We seek the share of Cd replaced by Mg at which ZnCd4Se2S3 (Imm2) attains an effective hole mass of 0.29 mₑ to within 0.03 mₑ, determining it through PBE calculations in GPAW 26.7.0 with local orbitals. The geometries entering these calculations stem from an earlier relaxation with r2SCAN. Only the settings 0, 37.5, 50, 87.5 and 100 % are accessible to the calculations, which restricts the comparison to these points.

The opening run is made at 100 % and returns 0.79 mₑ. A value that is too high at the very end of the range leaves only the settings on one side to be tried, and the search accordingly moved to 87.5 %, where the result was 0.76 mₑ. Since the change so far is in the right sense but too small, the calculation is repeated further along at 37.5 % and yields 0.67 mₑ. Continuing in the same direction, the next run at 0 % returns 0.28 mₑ. The result is therefore close enough to the target, and the search concluded after four runs.